The question taken up next concerns Al3AsPN (Imm2): which strain along [010] under uniaxial stress gives it a volume per atom of 17.13 Å³, to within 0.01 Å³? It is settled by calculations with r2SCAN in VASP. Calculations are available at -1, -0.5, 0, +0.5 and +1 % and at no other settings.

A first calculation is made at 0 % and returns 17.07 Å³. So far the result is too low. It is known that stretching a crystal usually gives it more volume, and this points the search toward +0.5 %. The value there is 17.10 Å³. Fitting a straight line to the last two runs gives an estimate of about +1.00 % for the target. With +1 % as the nearest available setting, the result is 17.13 Å³. Here the result agrees with the target of 17.13 Å³ to within the tolerance, and the search closes after three runs.